This entry seeks, among 10 crystals that contain germanium, one with a minimum direct gap of 0.35 eV, within 0.03 eV. The minimum direct gap is calculated for one candidate at a time with r2SCAN in the unnamed plane-wave code. All structures were first relaxed with rVV10. Known values of mean atomic mass for all candidates are listed below.

```
candidate    structure  mean atomic mass (u)
GeBiSb3S7         P3m1                    73
GeSnSe2         Pmc2_1                    87
GeSnTeSe            Pm                    99
Sc3GeSbS7         P3m1                    46
ScGeSnSbSe5       P3m1                    84
GeSnSb4Te8        R-3m                   121
GeBi2Te2S2         R3m                   116
Ge4SnTe4S          R3m                    95
Y2Ge2O5          P-3m1                    45
InGe2SbTe5        P3m1                   113
```

Within crystals that contain germanium, earlier results link a higher mean atomic mass to a smaller minimum direct gap in most cases, which guides the choice of candidates. Starting with GeBiSb3S7 gives 0.63 eV. Too high a value calls for a higher mean atomic mass. The candidate Ge4SnTe4S, with 95 u, is calculated next and gives 0.86 eV. The result for Ge4SnTe4S moved away from the target, against the rule of thumb, so the mean atomic mass is not all that counts. Since the result exceeds the target, GeSnSb4Te8 follows, its mean atomic mass being higher at 121 u. The result is 0.35 eV. With this result, the crystal sought has been found, and the search stops after three runs.